### A crystal with the wanted elastic constant C13 among crystals that contain phosphorus

Here is how I searched 12 crystals that contain phosphorus for an elastic constant C13 of 54.81 GPa, within 2.00 GPa. The runs used vdW-DF-cx in SIESTA 5.4.2, one candidate at a time. The table lists the mean nearest-neighbour distance of every candidate. These values come from earlier calculations.

| candidate | structure | mean nearest-neighbour distance (Å) |
|---|---|---|
| Mg2PI | R3m | 2.577 |
| Mg2PCl | R3m | 2.497 |
| Hg2PI | R3m | 2.612 |
| Ni2PI | P-6m2 | 2.440 |
| InP | wurtzite | 2.570 |
| Mg2PBr | R3m | 2.527 |
| Al3CuP2Te2 | P-4m2 | 2.472 |
| YPbPTe | P4/mmm | 3.036 |
| Ta2VP3 | P-6 | 2.411 |
| Al2PN | R3m | 2.044 |
| AlInPCl | R3m | 2.602 |
| YPbPS | P4/mmm | 2.886 |

For crystals that contain phosphorus, earlier results show a clear trend. A larger mean nearest-neighbour distance usually means a lower elastic constant C13. So I picked candidates with that in mind.

The first run was for YPbPS. It gave an elastic constant C13 of 19.27 GPa.

Too low. Next was Hg2PI, with a smaller mean nearest-neighbour distance of 2.612 Å. The result was 14.88 GPa.

The rule of thumb failed for Hg2PI. Its result moved away from the target, so mean nearest-neighbour distance doesn't decide everything. The search went on. A smaller mean nearest-neighbour distance is sought in the next candidate because the last result lies below the target. This leads to Ni2PI, with 2.440 Å, which gives 73.58 GPa.

A straight line through the last two results puts the target at a mean nearest-neighbour distance of about 2.495 Å. Of those left, Mg2PCl comes nearest, at 2.497 Å. It gave 16.75 GPa.

That falls short. A crystal with a smaller mean nearest-neighbour distance should help, so I ran Al3CuP2Te2, whose mean nearest-neighbour distance is 2.472 Å. It gave 53.44 GPa.

That matches 54.81 GPa within the tolerance. This is the one. It took five runs.